The share of As replaced by P at which the Debye temperature of K2NaAlAs2 (Ibam) reaches 269.27 K, within 3.00 K, was determined by calculations with PBE in the unnamed plane-wave code. Calculations are restricted to the settings 0, 25, 50, 75 and 100 %, and no others can be run.

A first run was made at 0 % and gave 248.63 K. Since the first run already used an extreme setting and its value came out too low, the search could only continue in one direction. The next run was made at 25 %, which gave 261.76 K. From a straight line through the last two runs, the target is expected at about 39 %. The closest available setting is 50 %, and it gave 276.81 K. No setting was found that meets the tolerance. The target of 269.27 K lies between the results for the neighbouring settings 25 % and 50 %, but neither is close enough. The closest is 25 %, with 261.76 K. A straight line between the two results reaches the target at about 37 %.